I ask at which biaxial strain in the (0001) plane the volume per atom of PtSeS (P3m1) reaches 19.75 Å³, within 0.01 Å³, and answer this with r2SCAN+D3(BJ) calculations in GPAW 26.7.0. For this question I was limited to -1.5, 0, +1.5 and +3 %.

The initial run at 0 % gives a value of 19.70 Å³.

This is too low, and a single run does not show which direction to take, so I run a second calculation at +3 %. It gives 19.64 Å³.

Drawing a straight line through the two most recent results, I place the target at about -2.5 %. The calculation at -1.5 %, the closest setting available, yields 19.75 Å³.

This is close enough to 19.75 Å³ to meet the tolerance, and I stopped there.